Tantalum vacancies in crystals that contain niobium: identification of a crystal with a specified defect formation energy

A crystal with a defect formation energy of 2.5 eV (tolerance 0.1 eV) is sought among 12 tantalum vacancies in crystals that contain niobium. Each candidate is calculated in turn, using PET-OMat-S in UPET 0.3.1.

Earlier calculations give the outward shift of the neighbours of all candidates. They are collected in the following table.

| candidate | crystal structure | defect | mean outward shift of neighbours (Å) |
|---|---|---|---|
| TaNb3C3 | R3m | Ta vacancy, +1.5% biaxial strain in the (0001) plane, cell of 27 atoms | 0.02 |
| TaNb3P4 | Pm | Ta vacancy, cell of 31 atoms | −0.18 |
| TaNbO5 | Pm | Ta vacancy, cell of 27 atoms | 0.15 |
| Ta2Nb2AsP3 | Cm | Ta vacancy (next to 6 P), cell of 23 atoms | −0.02 |
| Ta2NbSi6 | C222 | Ta vacancy, cell of 35 atoms | −0.08 |
| HfTa2NbC4 | C2/m | Ta vacancy, cell of 31 atoms | 0.06 |
| TaNb3N4 | Pmm2 | Ta vacancy, cell of 31 atoms | 0.09 |
| TaNb3C4 | P-6m2 | Ta vacancy, cell of 31 atoms | 0.07 |
| Ta2Nb2CN3 | P3m1 | Ta vacancy (next to 3 C and 3 N), cell of 31 atoms | 0.10 |
| Ta3Nb | Fm-3m | Ta vacancy (next to 4 Nb and 4 Ta), cell of 31 atoms | −0.13 |
| TaNb2P3 | Cm | Ta vacancy (site 1 of 2), cell of 35 atoms | −0.04 |
| Ti2Ta3NbC6 | Pm | Ta vacancy (site 1 of 3), cell of 23 atoms | 0.04 |

For tantalum vacancies in crystals that contain niobium, a larger outward shift of the neighbours has mostly been found together with a higher defect formation energy in earlier results. The next candidate was selected on this basis.

The first candidate is the Ta vacancy in TaNbO5. Its defect formation energy comes out as 16.8 eV.

Above target, hence a candidate with a smaller outward shift of the neighbours: the Ta vacancy in TaNb3P4 (outward shift of the neighbours −0.18 Å) gives 2.2 eV.

This is too low, so a crystal with a larger outward shift of the neighbours is taken next: the Ta vacancy in Ta3Nb, with −0.13 Å. It gives 2.5 eV.

This crystal is the one sought, and the search ends here.